Among 11 crystals that contain sodium, we look for one with a band gap of 2.90 eV within 0.20 eV, calculating the band gap with WC in Quantum ESPRESSO for one candidate at a time. The calculations start from crystal structures relaxed with r2SCAN. For all candidates, the mean atomic mass is known in advance, as the following table shows.

```
candidate	structure	mean atomic mass (u)
Na3SeO4F	I4/mcm	25.66
NaCNO	R3m	16.25
NaBiO3	R-3c	55.99
NaLiSc2Hf4O12	Pm	51.29
Na4SrCS	P-6m2	31.95
Na3BrCl2	I4/mmm	36.63
Na2HgSiO4	C222_1	42.33
NaPb3	P4/mmm	161.15
Ba3NaP	P6_3/mmc	93.19
NaBiO3	R3c	55.99
Ba6Na2PN	P-3m1	91.49
```

The choice follows a trend from earlier results for crystals that contain sodium: where the mean atomic mass is higher, the band gap is mostly smaller.

1. We calculate Ba6Na2PN first and obtain 0.00 eV.
2. This is too low, so we turn to a crystal with a lower mean atomic mass: Na3BrCl2, with 36.63 u, which gives 4.59 eV.
3. The result is too high. A higher mean atomic mass points to NaBiO3 (R-3c), with 55.99 u, and the calculation gives 0.50 eV.
4. A linear estimate from the last two results places the target near a mean atomic mass of 44.63 u. The nearest remaining candidate is Na2HgSiO4 (42.33 u), which yields 1.57 eV.

After four runs, the search ends without a match. The results so far and the rule that guides the search place the wanted crystal at a mean atomic mass between 36.63 u and 42.33 u, yet none of the untried candidates falls in this range. The closest result is that of Na2HgSiO4, at 1.57 eV.